### Looking through crystals of space group R3m for a target volume per atom

Finding which of the 8 crystals of space group R3m has a volume per atom of 13.104 Å³, within 0.600 Å³, meant calculating the candidates one after the other, which I did with PET-OMAD-S in UPET.

The mean atomic mass was known beforehand for all candidates, and I have listed it in the table below.

```
candidate     mean atomic mass (u)
Ca2Zn3Te3Se2                 81.70
TaNbC2                       74.47
HfGeSnC                      95.46
GaIn3As4                     89.23
Ga7As3N4                     54.92
AlGa3Sb4                     90.40
AgAuSn                      141.18
Mg4SiSn3N8                   37.09
```

For crystals of space group R3m, earlier results show the mean atomic mass and volume per atom mostly rise together: where the mean atomic mass is higher, the volume per atom is mostly larger as well. That guided the choice.

I started with Ga7As3N4, whose volume per atom came out at 15.722 Å³.

Since the result was above the target, I moved to Mg4SiSn3N8, with a lower mean atomic mass of 37.09 u, and got 13.210 Å³.

That matches 13.104 Å³, so this crystal is the one the search was after.